At what share of Ge replaced by Si is the lattice parameter a of TiNiGe (Pnma) equal to 6.22 Å, within 0.01 Å? We answer with PBE runs in VASP 6.6.1. The search is restricted to 0, 25, 50, 75 and 100 %, since no other settings can be run.

At 25 %, the first run gives 6.24 Å. One run above the target fixes no direction, so a second is made at 0 %, giving 6.26 Å. Drawing a straight line through the last two points puts the target near 50 %. We run the nearest setting, 50 %, and get 6.22 Å. This lies within the tolerance, so the search ends after three runs.